Using PBEsol in VASP 6.6.1, the ionisation energy was calculated for one candidate at a time, to find which of 15 films that contain tellurium reaches 5.41 eV, within 0.06 eV. The mean nearest-neighbour distance of each candidate is known from earlier calculations and listed below.

```
candidate          crystal structure                    film  mean nearest-neighbour distance (Å)
Ag2Te(010)                    P2_1/c                   6.6 Å                               2.7125
Cs2Te(001)                      Pnma                  11.4 Å                               3.6560
Be3Te2O(110)                       –  12 Å, O at the surface                               2.0653
Zr3Sn3Te2S10(110)                  –  8 Å, Te at the surface                               2.4793
NaSbTeSe(11-20)                  R3m                   8.4 Å                               2.7335
GaTlTe2(101)                  I4/mcm                   7.9 Å                               2.7405
Ge4SnTe4Se(11-20)                R3m                   8.4 Å                               2.7408
HgTe(100)                zinc blende                   6.9 Å                               2.7757
SnPb2TeSe2(010)                 Immm                  13.1 Å                               2.9072
GeTe(11-20)                      R3m                   4.2 Å                               2.7605
MgZnCd3Te5(11-20)                R3m                   9.0 Å                               2.7136
Zn4HgTe5(11-20)                  R3m                   8.7 Å                               2.6094
GaAgTeSe(11-20)                 P3m1                   3.8 Å                               2.4967
Mg3Te2S(11-20)                 P-3m1                   6.0 Å                               2.7116
Zn2TeSe(11-20)                   R3m                   8.3 Å                               2.4506
```

Among films that contain tellurium, a larger mean nearest-neighbour distance has mostly gone with a lower ionisation energy in earlier results, and the search uses this.

The search begins with Ag2Te(010), which gives 4.85 eV. Below the target, so the search turns to a smaller mean nearest-neighbour distance. For Zn2TeSe(11-20), with a mean nearest-neighbour distance of 2.4506 Å, the result is 5.41 eV. That matches the target of 5.41 eV, and the search ends with this crystal.